**Finding the share of Na replaced by Li that gives Na2O (antifluorite) a chosen electronic permittivity**

Using PBEsol in VASP 6.6.1, we look for the share of Na replaced by Li that brings the electronic permittivity of Na2O (antifluorite) to 3.065, within 0.010. Only the settings 0, 25, 50, 87.5 and 100 % are available for runs.

A first calculation at 100 % yields 2.956.

The first run used the setting at one end of the range, and its value came out too low. That leaves only the settings on one side, so 50 % is tried next. It gives 3.058. The result lies within the tolerance, which ends the search after two runs.